# Finding a suitable formation energy among crystals of space group C2 that contain germanium

This page records a search among 13 crystals of space group C2 that contain germanium for a formation energy of -0.5047 eV/atom (tolerance 0.1000 eV/atom). Each candidate was calculated individually with r2SCAN as implemented in the unnamed code.

The known mean atomic masses of the candidates are as follows.

| candidate | mean atomic mass (u) |
|---|---|
| TiNiSi2Ge2 | 51.3 |
| Ge2CO6 | 28.1 |
| ZrNiSi2Ge2 | 58.6 |
| HfNiSi2Ge2 | 73.1 |
| Cd2Ge2AsP3 | 67.2 |
| Cd2Ge2As3P | 78.2 |
| Ge3SnSe8 | 80.7 |
| Ti3TaSi6Ge2 | 53.2 |
| HfTiSi3Ge | 63.9 |
| Cu3Si2GeP6 | 42.1 |
| Si6GeSnO16 | 25.7 |
| Ti2SiGeO8 | 27.0 |
| Ge2SnO6 | 40.0 |

Among crystals of space group C2 that contain germanium, a higher mean atomic mass has in earlier results mostly gone together with a higher formation energy, and the search makes use of this. Starting with Ge3SnSe8, the result is -0.3298 eV/atom. The value lies above the target. Cd2Ge2As3P, whose mean atomic mass is lower at 78.2 u, is therefore calculated next and gives -0.1568 eV/atom. Against the rule of thumb, Cd2Ge2As3P takes the result further from the target. This indicates that the mean atomic mass does not account for everything, and the search is continued. To lower the result, a candidate with a lower mean atomic mass is needed. HfNiSi2Ge2, at 73.1 u, gives 0.0296 eV/atom. With HfNiSi2Ge2, the result departed from the target despite the rule of thumb. Other factors besides the mean atomic mass evidently play a part, and the search goes on. The next candidate is HfTiSi3Ge, selected for its lower mean atomic mass of 63.9 u, since the previous value was too high. Its result is -0.4425 eV/atom. This is the crystal that was looked for, and the search concludes after four runs.